Which of 13 crystals that contain tantalum has a minimum direct gap of 4.78 eV, within 0.10 eV? We calculate the minimum direct gap one candidate at a time with LDA in GPAW 26.7.0. Structural relaxation was done separately, with PBE. Each candidate's mean atomic mass is known beforehand and given below.

```
candidate              mean atomic mass (u)
KLaTaBiO6 (P4mm)                      66.39
TaNbO5 (Cm)                           50.55
TaFeSb (half-Heusler)                119.52
TaTlO4 (Cmc2_1)                       74.89
TaNbO5 (Pm)                           50.55
LaLuTa2O8 (P2)                        66.98
Li2TaOF5 (P3_1)                       33.98
YTaO4 (P2/c)                          55.64
TaPb2BiO6 (Amm2)                      90.03
Lu2TaNbO8 (P2)                        62.65
ScTaO4 (Pbcn)                         48.32
Ta3NbO10 (Pmm2)                       56.84
ScTa2AlO8 (Imm2)                      46.82
```

For crystals that contain tantalum, earlier results mostly pair a higher mean atomic mass with a smaller minimum direct gap. Candidates are picked with this in mind.

1. First up is Lu2TaNbO8: 3.68 eV.
2. Since the result falls short, the next pick has a lower mean atomic mass: ScTa2AlO8 at 46.82 u, yielding 2.58 eV.
3. This run on ScTa2AlO8 went the wrong way, showing that mean atomic mass is not the only factor. We continue the search. With the result too low, we turn to Li2TaOF5, which has a lower mean atomic mass (33.98 u). Result: 4.71 eV.

With this result, the crystal that was looked for is found after three runs.